Among 13 crystals of four elements, one with an effective electron mass of 0.478 mₑ is sought, within 0.040 mₑ. The effective electron mass comes from PBE runs in VASP, one candidate after the other. All geometries come from an earlier relaxation with PBEsol.

The table lists the minimum direct gap of each candidate, taken from earlier calculations.

| candidate | minimum direct gap (eV) |
|---|---|
| KLaC2O6 (Pmn2_1) | 3.95 |
| LaTaSn2O6 (Pmm2) | 1.32 |
| BaHfSO2 (P4/mmm) | 2.42 |
| ZrAl2PbO6 (P4/mmm) | 2.67 |
| Sr2ZrPbO6 (Pmm2) | 1.50 |
| HfSi2GeO8 (I-4m2) | 1.64 |
| Ca4SbAsO (I4mm) | 1.26 |
| CsRbGe2I6 (P4/mmm) | 0.36 |
| SrZnNF (P4/nmm) | 1.43 |
| HfTiPb2O6 (R3m) | 2.76 |
| ScAl2InN4 (P3m1) | 1.60 |
| Sr2LaTaO6 (Pmm2) | 2.76 |
| MgZnGe2O6 (R3) | 3.10 |

The choice is guided by earlier results for crystals of four elements: where the minimum direct gap is larger, the effective electron mass is mostly larger as well.

1. The first candidate is ScAl2InN4, with an effective electron mass of 0.290 mₑ.
2. That is too low, so the next candidate has a larger minimum direct gap: HfSi2GeO8, at 1.64 eV. It gives 0.375 mₑ.
3. Below the target. ZrAl2PbO6 has a larger minimum direct gap, 2.67 eV, and gives 0.709 mₑ.
4. Above the target. BaHfSO2 has a smaller minimum direct gap, 2.42 eV, and gives 0.387 mₑ.

The search for 0.478 mₑ ends without a match. Results so far and the search rule point to a minimum direct gap between 2.42 eV and 2.67 eV. None of the remaining candidates lies there. Of all four runs, the one for BaHfSO2 came closest, at 0.387 mₑ.